To find the thickness of a film with (100) faces at which the density of states near the Fermi level of Ti2InNi2 (P4_2/mnm) comes to 1.290 states/eV per atom within 0.020 states/eV per atom, we ran PBEsol calculations in the unnamed code. Only the settings 3.4, 6.8, 10.3 and 13.7 Å were available for the runs.

The first run, at 13.7 Å, gave 0.922 states/eV per atom.

After the first run at the end of the range gave too low a value, the only settings left were on one side of it. We ran 10.3 Å next. The result was 1.014 states/eV per atom.

The step had been in the right direction but too small. A run further on, at 6.8 Å, gave 1.103 states/eV per atom.

Still short of the target, though moving the right way. We went on to 3.4 Å, which gave 1.279 states/eV per atom.

It lay within the tolerance, and the search stopped there.

For reference, all runs are given below in the order in which they were performed.

```
thickness (Å)  DOS within 0.2 eV of the Fermi level (states/eV per atom)
13.7                                                               0.922
10.3                                                               1.014
6.8                                                                1.103
3.4                                                                1.279
```